Which biaxial strain in the (0001) plane gives CaZnCdSb2 (P3m1) an in-plane stress of 1.894 GPa, to within 0.200 GPa? Calculations with PBEsol in GPAW 26.7.0 are used to find out. Consider only -2, -1, +1 and +2 %, since runs at any other setting are not possible here.

At −2 %, the calculation yields −2.148 GPa. With the value too low, the next setting is chosen on the side indicated by the fact that more stretching needs more tensile stress. This is +1 %, and the result is 0.894 GPa. The line through the two most recent results meets the target at roughly +2.0 %. Rounded to an available setting, this is +2 %, giving 1.769 GPa. This meets the target of 1.894 GPa within the tolerance. The search ends after three runs.